## Searching among crystals of three elements for a given formation energy

Candidates from a set of 13 crystals of three elements are calculated in turn, with MACE-MPA-0 in MACE 0.3.16, until one has a formation energy within 0.100 eV/atom of -3.012 eV/atom. For each candidate, the mean nearest-neighbour distance is already available from previous calculations.

| candidate | mean nearest-neighbour distance (Å) |
|---|---|
| AlInP2 (R-3m) | 2.5993 |
| TiWSi2 (Imm2) | 2.5473 |
| Al5Ga3Au4 (P-43m) | 2.6303 |
| AlWAs2 (P3m1) | 2.6016 |
| MgZn4O5 (I-4) | 1.9955 |
| Zn2HgS3 (P6_3mc) | 2.3904 |
| Pb4Te3Se (P4/mmm) | 3.2037 |
| Ga2SbP (Pm) | 2.4582 |
| ZrSiO4 (Pmn2_1) | 1.8765 |
| Sr4Nb2O9 (P-3m1) | 2.1504 |
| In2AsP (R3m) | 2.6141 |
| Ti2MoN3 (Immm) | 2.1054 |
| Al2Co2Cu (P3m1) | 2.3978 |

The choice is guided by earlier results for crystals of three elements. In these, a larger mean nearest-neighbour distance mostly accompanies a higher formation energy.

Starting with TiWSi2, the result is -0.265 eV/atom. This is too high, so a crystal with a smaller mean nearest-neighbour distance is next: ZrSiO4, with 1.8765 Å. It gives -2.961 eV/atom. The target was -3.012 eV/atom. This crystal meets it within the tolerance, so the search stops here.